This exercise finds the pressure giving Ta2Co3Mo3 (Amm2) a mean nearest-neighbour distance of 2.5346 Å, within 0.0010 Å. All runs are PBEsol calculations in SIESTA 5.4.2. The choice of settings is limited to 0, 3, 6 and 9 GPa.

At 0 GPa, the first calculation yields 2.5588 Å. The value so far is too high. Since pressure usually brings the atoms closer together, the next run uses 6 GPa. It gives 2.5426 Å.

The linear estimate from the last two runs is about 9.0 GPa. We use the closest setting, 9 GPa, and get 2.5349 Å. The result lies within the tolerance, and the target of 2.5346 Å is met after three runs.